Here's the question. We have 16 point defects in crystals that contain phosphorus. Which one has a gap between filled and empty levels of 2.011 eV, within 0.090 eV? We calculate the gap between filled and empty levels with HSE06 in the unnamed code, one candidate at a time. Here is what earlier calculations give for the distance to the site's neighbours of each candidate.

| candidate | crystal structure | defect | mean distance to neighbours (Å) |
|---|---|---|---|
| SrRuP2O8 | C2/m | As-doped, cell of 36 atoms | 1.684 |
| Al4CdP4Se | R3m | S-doped, cell of 40 atoms | 2.482 |
| Sr2ZnBiP | P2_1/m | Sb-doped, cell of 30 atoms | 2.673 |
| MgSnAsP | I2_12_12_1 | Te-doped, cell of 32 atoms | 2.831 |
| ZnSiP2 | I-42d | 10% Sn | 2.477 |
| Zn2PN3 | Cmc2_1 | Se-doped, cell of 36 atoms | 2.320 |
| CdSiP2 | I-42d | Bi-doped, cell of 40 atoms | 2.760 |
| ZnAlPS | R3m | Ga-doped, cell of 64 atoms | 2.389 |
| BeCdGe2P4 | I-4 | Hg-doped, cell of 40 atoms | 2.496 |
| Cu3PSe4 | Pmn2_1 | S-doped, cell of 32 atoms | 2.276 |
| Ca3As2P | P-62m | Sc-doped, cell of 36 atoms | 2.821 |
| Na2Ge3P3 | C2/m | Ba-doped, cell of 32 atoms | 3.475 |
| Na3InP2O8 | C2/m | N-doped, cell of 42 atoms | 1.647 |
| In7As4P3 | R3 | O-doped, cell of 28 atoms | 2.297 |
| GaP | zinc blende | 12.5% Bi | 2.575 |
| In3CuP2Te2 | P-4m2 | Si-doped, cell of 32 atoms | 2.560 |

For point defects in crystals that contain phosphorus, a larger distance to the site's neighbours mostly goes with a smaller gap between filled and empty levels. That is what earlier results show. So it guides our choice.

1. First candidate: Ba-doped Na2Ge3P3. Result: 0.000 eV.
2. That's below the target. We go for a smaller distance to the site's neighbours: GaP with 12.5% Bi, with 2.575 Å. Result: 1.134 eV.
3. Draw a straight line through the last two results. Target at a distance to the site's neighbours of about 1.879 Å. So we take As-doped SrRuP2O8, whose distance to the site's neighbours is 1.684 Å. That gives 1.968 eV.

This crystal fits. The search ends here.